Using PBE in CP2K, runs on KNaZn2F6 (Fm-3m) are made at several values of pressure until the lattice parameter a comes to 7.9622 Å, within 0.0200 Å. Only the settings 0, 3, 6, 9 and 12 GPa were available for the calculations.

The initial run at 0 GPa returned 8.2063 Å.
Since the value so far is too high and pressure usually shortens the lattice parameters, the search continued with 3 GPa. This run gave 8.1011 Å.
According to a linear estimate based on the last two runs, the target lies at about 7.0 GPa. The nearest possible setting is 6 GPa, and it gave 8.0121 Å.
The last two results, joined by a straight line, indicate roughly 7.7 GPa. At 9 GPa, the closest setting, the result was 7.9348 Å.
No available setting gives a result within the tolerance. The two settings on either side of the target of 7.9622 Å are 6 GPa and 9 GPa, and the closer of them is 9 GPa, which gave 7.9348 Å. Linear interpolation between their results indicates a setting of about 7.9 GPa.